The search covers 13 crystals of space group Cm, looking for one with a mean nearest-neighbour distance of 1.935 Å, within 0.030 Å. Each candidate is calculated separately with LAK in VASP. The mean atomic mass of every candidate is already known and listed below.

```json
[
  {"candidate": "CsSrBr3", "mean atomic mass (u)": 92.05},
  {"candidate": "YScIn2N4", "mean atomic mass (u)": 52.44},
  {"candidate": "AlGa4Sb4As", "mean atomic mass (u)": 86.78},
  {"candidate": "Al4As3P", "mean atomic mass (u)": 45.46},
  {"candidate": "Al2GaInN4", "mean atomic mass (u)": 36.82},
  {"candidate": "Al3GaSb3As", "mean atomic mass (u)": 73.86},
  {"candidate": "AlGaIn4P6", "mean atomic mass (u)": 61.82},
  {"candidate": "In4As3P", "mean atomic mass (u)": 89.38},
  {"candidate": "Zr2SnPb3O9", "mean atomic mass (u)": 71.12},
  {"candidate": "AlGa3Sb4", "mean atomic mass (u)": 90.40},
  {"candidate": "Ga4As3P", "mean atomic mass (u)": 66.83},
  {"candidate": "W4Si5Ge3", "mean atomic mass (u)": 91.14},
  {"candidate": "ScAlIn2N4", "mean atomic mass (u)": 44.70}
]
```

Within crystals of space group Cm, earlier results link a higher mean atomic mass to a larger mean nearest-neighbour distance in most cases. That link steers the choice.

1. The first candidate is ScAlIn2N4, with a mean nearest-neighbour distance of 2.026 Å.
2. The value is above the target, so the next choice is Al2GaInN4, with a lower mean atomic mass of 36.82 u, and it gives 1.936 Å.

This is the crystal the search was looking for, found after two runs.